Which biaxial strain in the (0001) plane gives Si2GeSn (P-6m2) a volume per atom of 24.9 Å³, within 0.1 Å³? To find out, we calculate the volume per atom with PBEsol in the unnamed code at several settings. Only the settings -1.2, 0, +1.2 and +2.4 % are open to calculation, and no values in between can be tried.

At −1.2 %, the starting point, the result is 23.5 Å³. So far the value is too low. Physics gives a clear hint here: stretching a crystal usually gives it more volume. Following that hint, we move to +1.2 % and obtain 24.4 Å³. A linear estimate from the last two runs puts the target near +2.5 %. The nearest setting we can use is +2.4 %, and it gives 24.8 Å³. This meets the tolerance, and no further runs are needed.